Tuning the mean nearest-neighbour distance of NiBr2 (R-3m) through the biaxial strain in the (0001) plane

The question is at which biaxial strain in the (0001) plane the mean nearest-neighbour distance of NiBr2 (R-3m) reaches 2.5373 Å, to within 0.0010 Å. Calculations with SIESTA at the vdW-DF-C09 level are used to answer it. Calculations are, however, available only at 0, +0.8, +1.6 and +2.4 %, so the answer must be drawn from these settings alone.

A first calculation at 0 % produces 2.5144 Å. It is known that stretching a crystal usually moves its atoms apart. As the result obtained so far is too low, the search moves accordingly to +0.8 %, where the value is 2.5219 Å. Taking the last two results to lie on a straight line gives an estimate of about +2.44 %, and the run is made at the nearest available setting, +2.4 %. It gives 2.5369 Å. The result lies within the tolerance, so no further runs are needed.